To identify which of 12 crystals of two elements reaches a density of 10.7 g/cm³ within 0.3 g/cm³, the density is calculated candidate by candidate with SevenNet-0 as implemented in SevenNet 0.13.0. The table below lists the known mean atomic mass of each candidate.

| candidate | structure | mean atomic mass (u) |
|---|---|---|
| PbBi | WC type | 208.1 |
| Co3Mo | Cu3Au type | 68.2 |
| Co5Ru | P2/m | 66.0 |
| AlP | rock salt | 29.0 |
| Zn3Cu | P6_3/mmc | 64.9 |
| Si4Ge | Cm | 37.0 |
| LuAg2 | I4/mmm | 130.2 |
| Mo5B6 | Cmmm | 49.5 |
| Y3Al2 | P4_2/mnm | 64.1 |
| YMg2 | P6_3/mmc | 45.8 |
| Ni2P | P-62m | 49.5 |
| KH | rock salt | 20.1 |

Earlier results indicate that, within crystals of two elements, the density mostly rises with the mean atomic mass: those with a higher mean atomic mass have a higher density. The search was directed on this basis.

For Co3Mo, the first crystal calculated, the density comes out as 9.7 g/cm³.

The result lies below the target. Accordingly, LuAg2, whose mean atomic mass of 130.2 u is higher, is calculated next and gives 10.4 g/cm³.

With 10.4 g/cm³, LuAg2 meets the target, after two runs in total.